We are looking among 13 crystals that contain lutetium for one with a bulk modulus of 86.99 GPa, give or take 5.00 GPa. Each candidate is calculated separately with MACE-MPA-0 in MACE 0.3.16.

Earlier calculations give the formation energy of each candidate. The table below lists them.

\begin{tabular}{lr}
\hline
candidate & formation energy (eV/atom) \\
\hline
LuScO3 (R3) & -3.7495 \\
LuYSc2O6 (R3) & -3.6928 \\
RbLuSO (R3m) & -2.2721 \\
Lu3GaO6 (Cm) & -3.2609 \\
LuVIn (Fmm2) & 0.0705 \\
Lu4AlGa3O12 (R3) & -2.9678 \\
Lu2Hf2O7 (Fd-3m) & -3.7277 \\
Lu2ScTaO7 (Ama2) & -3.5727 \\
LuTiTeO6 (P312) & -2.5541 \\
LuYInNi2 (Amm2) & -0.5489 \\
Lu2Si2O7 (Fd-3m) & -3.3122 \\
LuSc3O6 (R3) & -3.7077 \\
LuYAl2O6 (Pm) & -3.3951 \\
\hline
\end{tabular}

In earlier results for crystals that contain lutetium, the bulk modulus was mostly lower where the formation energy was higher. This tells us which candidate to try next. The first candidate is Lu2ScTaO7, and its bulk modulus comes out as 149.49 GPa. That is too high, so the next pick has a higher formation energy: RbLuSO, at -2.2721 eV/atom. It gives 63.33 GPa. From the last two results, a straight line gives a formation energy of about -2.6293 eV/atom. Closest among the rest is LuTiTeO6 at -2.5541 eV/atom, which gives 148.79 GPa. So here is where the search ends. Going by the results so far and the rule we searched with, the crystal we want should have a formation energy between -2.5541 eV/atom and -2.2721 eV/atom. None of the untried candidates falls in that window. The closest we got was RbLuSO, at 63.33 GPa.